Among 11 crystals that contain zirconium, the task is to find a crystal whose density of states near the Fermi level is 0.602 states/eV per atom to within 0.020 states/eV per atom. The density of states near the Fermi level is calculated with PBEsol, in CP2K, candidate by candidate. Structures come from an earlier relaxation with PBE.

Known values of mean atomic mass for all candidates are as follows.

```
candidate   structure  mean atomic mass (u)
ZrTi2PbO6         R32                    49
ZrTiN2           Pmmn                    42
ZrVSi          P4/nmm                    57
BaZrIn3Sn3       P4mm                   116
ZrMoN2           R-3m                    54
Zr4CN3          Pm-3m                    52
ZrNbRu2        P4/mmm                    97
ZrTa4C5          R-3m                    88
ZrHf2BC2         P3m1                    81
ZrRu2W         P4/mmm                   119
ZrNbSiGe          R3m                    71
```

Earlier results suggest that, within crystals that contain zirconium, the density of states near the Fermi level is mostly higher where the mean atomic mass is higher. This informs the next choice.

1. The first candidate is ZrTiN2, with a density of states near the Fermi level of 0.379 states/eV per atom.
2. That is too low. The next candidate has a higher mean atomic mass: ZrNbSiGe (71 u), which gives 0.585 states/eV per atom.

The result is close enough to the target, and the search among crystals stops here.